The aim is to find the shear strain between [001] and [110] at which BaSnO3 (cubic perovskite) has a minimum optical phonon frequency of 138.9 cm⁻¹, to within 0.5 cm⁻¹. The runs use rigid-ion Morse in LAMMPS. We can only run the calculations at 0, +1.2, +2.4 and +3.6 %.

First setting: 0 %. Result: 140.4 cm⁻¹. The value from the first run, made at the extreme setting, is too high. With only one direction left, we take +2.4 % next. The result is 134.9 cm⁻¹.

The linear estimate from the last two runs puts the target near +0.7 %. We run at +1.2 %, the closest setting available, and get 137.7 cm⁻¹. Between the neighbouring settings 0 % and +1.2 % lies the target of 138.9 cm⁻¹, and neither result is within the tolerance. The nearest is +1.2 %, at 137.7 cm⁻¹. Linear interpolation between the two results places the target at roughly +0.7 %.